### Pressure needed for GeSn4Te4Se (R3m) to reach a target mean nearest-neighbour distance

For GeSn4Te4Se (R3m), the pressure was sought at which the mean nearest-neighbour distance equalled 2.9945 Å to within 0.0005 Å. All runs used PBE in VASP. The calculations could be set up at 0, 1.5, 3 and 4.5 GPa and at no other settings.

At 0 GPa, the initial run yielded 3.0049 Å.

Because pressure usually brings the atoms closer together, and because the value so far was too high, the search continued with 3 GPa. This run gave 3.0039 Å.

The result moved toward the target without reaching it. The search continued to 4.5 GPa, which gave 2.9945 Å.

The result met the target of 2.9945 Å within the tolerance, so no further runs were made.

All runs from the steps above were collected in the table below, earliest first.

<table>
<tr><th>pressure (GPa)</th><th>mean nearest-neighbour distance (Å)</th></tr>
<tr><td>0</td><td>3.0049</td></tr>
<tr><td>3</td><td>3.0039</td></tr>
<tr><td>4.5</td><td>2.9945</td></tr>
</table>